# Searching among crystals with the rutile structure for a given mean nearest-neighbour distance

This search looked for a crystal among 9 crystals with the rutile structure with a mean nearest-neighbour distance of 2.0043 Å, within 0.0200 Å. The mean nearest-neighbour distance was computed one candidate at a time, with LAK in VASP 6.6.1.

The known mean atomic mass of the candidates is listed in the next table.

```
candidate	mean atomic mass (u)
SiO2	20.03
SnO2	50.24
RuSe2	86.34
MoO2	42.65
PbO2	79.73
IrSe2	116.72
GeO2	34.88
TiO2	26.62
WO2	71.95
```

The choice was guided by earlier results for crystals with the rutile structure, in which a higher mean atomic mass was mostly found together with a larger mean nearest-neighbour distance.

1. For the first candidate, PbO2, the mean nearest-neighbour distance was 2.1886 Å.
2. To bring the value down, a candidate with a lower mean atomic mass was needed. The choice was SnO2, at 50.24 u, and its result was 2.0725 Å.
3. A straight line through the last two results put the target at a mean atomic mass of about 32.92 u. Of the remaining candidates, GeO2 came closest, with 34.88 u, and it gave 1.8966 Å.
4. The last two results, joined by a straight line, pointed to a mean atomic mass of about 44.28 u. The next candidate was therefore MoO2, with 42.65 u, and it gave 2.0181 Å.

The result was within the tolerance, so this crystal was the one looked for.